**Search over pressure for a given lattice parameter c of MnFe6Pt (Cmmm)**

For MnFe6Pt (Cmmm), we look for the pressure at which the lattice parameter c equals 2.8404 Å within a tolerance of 0.0010 Å. The answer is found by running PET-OMat-S calculations in UPET at several settings. Because runs are possible only at 0, 1.5, 3 and 4.5 GPa, any setting outside this list lies beyond what the data set can address.

The initial run is made at 0 GPa and gives 2.8647 Å. The value so far was too high, and since pressure usually shortens the lattice parameters, the search moved to 3 GPa, which gave 2.8483 Å. From a straight line through the previous two points, the target should lie at about 4.4 GPa. The run at 4.5 GPa, the closest setting available, returns 2.8407 Å. That result lies close enough to the target of 2.8404 Å, and no further runs were needed.